### Finding the biaxial strain in its plane at which InSbTe3 (single layer) reaches a target band gap

The aim is to find the biaxial strain in its plane at which InSbTe3 (single layer) has a band gap of 0.21 eV, within 0.01 eV. Each run is a PBEsol calculation in Quantum ESPRESSO. The available settings are -2, -1, 0, +1 and +2 %, and runs at any other setting are not possible.

At 0 %, the result is 0.26 eV. Too high. To find the direction, a second run follows at +1 %, giving 0.32 eV. The last two results, joined by a straight line, reach the target at about -0.8 %. At -1 %, the nearest available setting, the result is 0.21 eV. That meets the target of 0.21 eV. Search complete.

The following table gives all runs in the order in which they were carried out.

```
strain (%)  band gap (eV)
0                    0.26
1                    0.32
-1                   0.21
```